### Biaxial strain in its plane as a control of the maximum zone-centre phonon frequency without LO shift in VSe2 (single layer)

Using PBE in ABINIT 10.8.3, we search for the biaxial strain in its plane at which VSe2 (single layer) has a maximum zone-centre phonon frequency without LO shift of 345 cm⁻¹, to within 1 cm⁻¹. Calculations are available only at -1, 0, +1 and +2 %.

A first run at 0 % returns 339 cm⁻¹. Since the result falls short of the target and the direction of change is not yet known, a second run follows at +1 %, yielding 333 cm⁻¹. A straight line through the last two runs reaches the target at about -1.0 %. The nearest available setting, -1 %, gives 345 cm⁻¹. This result lies within the tolerance, which ends the search after three runs.